The question for V3Ni (Pm-3n) is at which share of V replaced by Nb its longitudinal speed of sound reaches 6.023 km/s, within 0.040 km/s. We answer it with PBEsol calculations in the unnamed code. We can run the calculation at 0, 16.7, 66.7, 83.3 and 100 %, but not at settings between these values.

Our first calculation was done at 66.7 %. It gives 6.154 km/s. That is too high, and one run does not tell us which way to go, so we made a second run at 100 %. It gives 5.940 km/s.

Taking a straight line through the last two runs, we expect the target near 87 %. The run at 83.3 %, the nearest setting available, gives 6.034 km/s. That meets the target of 6.023 km/s within the tolerance, which ends the search after three runs.

The runs described so far are summarised below, in the order in which we made them.

```
share replaced (%)  longitudinal speed of sound (km/s)
66.7                                             6.154
100                                              5.940
83.3                                             6.034
```